# The pressure at which ZnGaS2Cl (P2/m) reaches the minimum direct gap I was after

At which pressure does the minimum direct gap of ZnGaS2Cl (P2/m) come to 1.054 eV, within 0.008 eV? I tried to answer this with PBE calculations in VASP. The settings available to me were limited to 0, 1.5, 3 and 4.5 GPa.

At 4.5 GPa, the result is 1.169 eV.

At the edge of the available range, the first setting gives a value above the target. The search is thus restricted to one side. Setting 1.5 GPa is tried next and yields 1.057 eV. That is close enough to the target of 1.054 eV, so the search ends after two runs.